Selection by density of states near the Fermi level among crystals that contain lanthanum

The aim is to find which of 13 crystals that contain lanthanum has a density of states near the Fermi level of 1.3 states/eV per atom, within 0.1 states/eV per atom. The density of states near the Fermi level is calculated for one candidate at a time with PBE in Quantum ESPRESSO.

The table below lists the volume per atom of each candidate as obtained in earlier calculations.

| candidate | structure | volume per atom (Å³) |
|---|---|---|
| LaAl2Co | Cmmm | 20.4 |
| NaLaRu2O6 | I-42m | 11.9 |
| LaZn2SnAs | P4/nmm | 22.7 |
| La6SnPb | P4/mmm | 32.7 |
| LaAlGaAu3 | P2/m | 20.4 |
| LaCoO3 | cubic perovskite | 11.3 |
| LaZn2AlAs | P4/nmm | 20.7 |
| CaLaSn2O6 | R32 | 14.3 |
| LaV2AgO6 | P4/mmm | 11.4 |
| LaAu2Si2 | I4/mmm | 19.8 |
| LaY | R3m | 34.8 |
| La2NiSiO6 | P4/mmm | 11.2 |
| LaIr2Si2 | I4/mmm | 17.8 |

Previous results for crystals that contain lanthanum show volume per atom and density of states near the Fermi level rising together in most cases, those with a larger volume per atom having a higher density of states near the Fermi level. This was used to direct the search.

The first calculation, for LaAl2Co, yields a density of states near the Fermi level of 1.0 states/eV per atom. This result is too low, so a crystal with a larger volume per atom is taken next: LaZn2SnAs, with 22.7 Å³. It gives 0.4 states/eV per atom. The result for LaZn2SnAs moved away from the target, contrary to the rule of thumb, so the volume per atom does not alone determine the outcome. The search continues. Since the result is too low, LaY is chosen next for its larger volume per atom of 34.8 Å³. Its calculated value is 1.6 states/eV per atom. By a straight line through the last two points, the target corresponds to a volume per atom of about 31.8 Å³. La6SnPb, with 32.7 Å³, is the closest of the remaining crystals and gives 1.4 states/eV per atom. This crystal is therefore the one sought.